The aim is to identify, among 13 crystals with the Heusler structure, a crystal whose minimum optical phonon frequency is 234 cm⁻¹ to within 6 cm⁻¹. Candidates are calculated one after another with PET-OMat-S using UPET.

Each candidate's bulk modulus has already been calculated. The values are given in the table below.

| candidate | bulk modulus (GPa) |
|---|---|
| VAlFe2 | 216 |
| Mn2ReSi | 272 |
| Li2InCu | 41 |
| CrCo2Si | 217 |
| AlNi2Ge | 150 |
| VCo2Pb | 143 |
| Al2NiPt | 171 |
| ZnNi2Pb | 111 |
| MgCdAg2 | 68 |
| FeCo2Si | 185 |
| TiCo2Sn | 156 |
| KNa2P | 22 |
| FeCo2Sn | 155 |

The choice of candidate is guided by earlier results for crystals with the Heusler structure: where the bulk modulus is higher, the minimum optical phonon frequency is mostly higher as well.

Calculated first, FeCo2Si has a minimum optical phonon frequency of 211 cm⁻¹. This result is too low. A crystal with a higher bulk modulus is therefore next. This is VAlFe2, with a bulk modulus of 216 GPa. It gives 237 cm⁻¹. The result is close enough to 234 cm⁻¹, so this is the crystal that was looked for. The search took two runs.